At which pressure does the maximum atomic spin moment of La2HfMnO6 (P4/mmm) reach 2.273 μB, within 0.005 μB? This is answered with PBEsol calculations in Quantum ESPRESSO 7.5. The accessible settings are limited to 0, 1.5, 3 and 6 GPa, and no intermediate values can be run.

The search starts at 0 GPa, which gives 2.300 μB. With the first run at the end of the available range and its result too high, all remaining candidates lie on one side. 3 GPa is tried next and gives 2.246 μB. From a linear estimate through the last two runs, the target lies near 1.5 GPa. The run at 1.5 GPa, the closest available, gives 2.270 μB. This is within the tolerance of the target, and the search ends.